Among 12 crystals of space group Cmmm, we look for one with a maximum zone-centre phonon frequency without LO shift within 20 cm⁻¹ of 773 cm⁻¹. Calculations with PBEsol in VASP 6.6.1 are run for one candidate at a time.

Earlier calculations give the mean nearest-neighbour distance of each candidate, as listed in the table below.

```
candidate  mean nearest-neighbour distance (Å)
MgBeC4                                    1.49
CaCoF4                                    2.06
NbBiO4                                    2.04
HfSiGe2O8                                 1.86
Si2SnPbO8                                 1.85
Ti2TaMo3                                  2.67
InAsO4                                    1.89
YTlBr4                                    2.83
Al3Pt5                                    2.60
NbWO4                                     1.99
InWO4                                     1.98
SnTeO4                                    2.10
```

Among crystals of space group Cmmm, a larger mean nearest-neighbour distance mostly goes with a lower maximum zone-centre phonon frequency without LO shift, according to earlier results. We use this to choose the next candidate.

1. Our first choice is HfSiGe2O8, and its maximum zone-centre phonon frequency without LO shift is 853 cm⁻¹.
2. The result is above the target. We therefore turn to a crystal with a larger mean nearest-neighbour distance, namely InAsO4 (1.89 Å), and obtain 770 cm⁻¹.

This is the crystal we were looking for, so the search ends here.